Let me now determine at which pressure the mean nearest-neighbour distance of V2RuMo (Heusler) equals 2.5917 Å to within 0.0010 Å. I calculate it with WC, running GPAW 26.7.0. My calculations are limited to the following settings: 0, 1.5, 3, 4.5 and 6 GPa.

My first calculation is at 0 GPa. It gives 2.6057 Å. So far the result is too high, and I know that pressure usually brings the atoms closer together. That points me to 1.5 GPa. It gives 2.6007 Å. From a straight line through the two latest points I estimate about 4.2 GPa. So I run at 4.5 GPa, the nearest setting available, and find 2.5911 Å. That is within the tolerance, so I stop here.

I collect every run from the steps above in the following table, in the order in which they were made.

<table>
<tr><th>pressure (GPa)</th><th>mean nearest-neighbour distance (Å)</th></tr>
<tr><td>0</td><td>2.6057</td></tr>
<tr><td>1.5</td><td>2.6007</td></tr>
<tr><td>4.5</td><td>2.5911</td></tr>
</table>